## Choice of biaxial strain in the (010) plane for a target minimum direct gap in ZnGeN2 (Pna2_1)

Problem: at which biaxial strain in the (010) plane does the minimum direct gap of ZnGeN2 (Pna2_1) reach 3.102 eV, within 0.030 eV? Calculations with HSE06@PBE in GPAW answer this. The geometries come from an earlier relaxation with PBE. The set of settings for which results can be obtained is limited to -2.4, -1.2, 0, +1.2 and +2.4 %.

First run: 0 %, result 2.995 eV. The value is too low, and the direction is not yet known. A second run at -2.4 % gives 3.203 eV. Fitting a straight line to the last two runs gives roughly -1.2 %. The closest setting is -1.2 %, where the value is 3.106 eV. The deviation from the target 3.102 eV is within the tolerance. The search ends here.